At what thickness of a film with (110) faces does the ionisation energy of GaAlN2 (P4/mmm) come to 5.396 eV, within 0.005 eV? Calculations with PBE0@PBE in GPAW answer this. All calculations start from crystal structures relaxed with PBEsol. The available settings are limited to 6.2, 10.3, 14.5 and 18.6 Å.

The first run, at 14.5 Å, gives 5.493 eV. Too high so far. To see which way the value moves, we make a second run at 10.3 Å, which gives 5.472 eV. The step was in the right direction, so we keep going and run at 6.2 Å. The result is 5.399 eV. The result falls within the tolerance, so the search is finished after three runs.